**A target band gap among crystals of space group P2_1/c that contain oxygen**

Which of 10 crystals of space group P2_1/c that contain oxygen has a band gap of 3.622 eV, within 0.070 eV? Calculations with PBE in GPAW 26.7.0, one candidate at a time, can find out.

The table below lists the volume per atom of each candidate, taken from earlier calculations.

| candidate | volume per atom (Å³) |
|---|---|
| ZrHfO4 | 12.928 |
| HfSnO4 | 12.714 |
| TiO2 | 9.970 |
| ZrSnO4 | 11.637 |
| Sr2ZrHfO6 | 14.047 |
| TaNO | 10.891 |
| Sr2ZnWO6 | 12.902 |
| ScNbO4 | 11.119 |
| GeSe2O6 | 14.816 |
| Ge2O3 | 11.372 |

Earlier results for crystals of space group P2_1/c that contain oxygen show that those with a larger volume per atom mostly have a larger band gap as well, which helps guide the choice.

The search starts with TiO2, which gives 2.333 eV.

To bring the value up, a crystal with a larger volume per atom is chosen: HfSnO4, at 12.714 Å³. It gives 2.403 eV.

Since the value is below the target, GeSe2O6 follows, its volume per atom of 14.816 Å³ being larger. It returns 3.598 eV.

That matches the target of 3.622 eV, so this crystal is the one sought.